## Search over pressure for a target volume per atom in NaLaZr2O6 (P4/mmm)

The task is to find the pressure at which the volume per atom of NaLaZr2O6 (P4/mmm) reaches 14.008 Å³, within 0.060 Å³, using MACE-MPA-0 calculations in MACE. Only the settings 0, 4, 8, 12 and 16 GPa were available for the runs.

The first run, at 0 GPa, gives 14.365 Å³. With the value too high, the choice of the next setting follows from the fact that pressure lowers the volume per atom. It is 8 GPa, with a result of 13.747 Å³. Linear estimation from the last two runs gives about 4.6 GPa. At 4 GPa, the closest setting available, the result is 14.039 Å³. With this value inside the tolerance, the search stops after three runs.